Among 9 sheets that contain hafnium, the aim is to find one whose band gap is 0.56 eV, within 0.05 eV. Each candidate is calculated in turn with PBE+D3(BJ) using the unnamed code. The following values of mean nearest-neighbour distance come from earlier calculations on the candidates.

| candidate | form | mean nearest-neighbour distance (Å) |
|---|---|---|
| HfSeS | 4 layers | 2.584 |
| HfTeS | 5 layers | 2.651 |
| HfVS4 | 2 layers | 2.408 |
| HfS2 | 2 layers | 2.543 |
| ZrHfS4 | 2 layers | 2.545 |
| Hf3SnSe8 | single layer | 2.686 |
| HfPt2S6 | single layer | 2.416 |
| Zr3HfS8 | single layer | 2.552 |
| Hf3Se2S4 | 2 layers | 2.563 |

For sheets that contain hafnium, earlier results suggest that the band gap is mostly smaller where the mean nearest-neighbour distance is larger. The choice of candidates follows this trend.

Starting with HfPt2S6, the band gap comes out at 1.26 eV. The result is above the target. The next candidate, HfS2, has a larger mean nearest-neighbour distance of 2.543 Å and gives 1.13 eV. That is too high, so a crystal with a larger mean nearest-neighbour distance comes next: Hf3SnSe8, whose mean nearest-neighbour distance is 2.686 Å. It gives 0.00 eV. By a linear estimate from the last two results, the target lies near a mean nearest-neighbour distance of 2.615 Å. The closest remaining candidate is HfSeS (2.584 Å), which gives 0.59 eV. Since the value is within the tolerance, this crystal is the answer, and no further crystals need to be checked.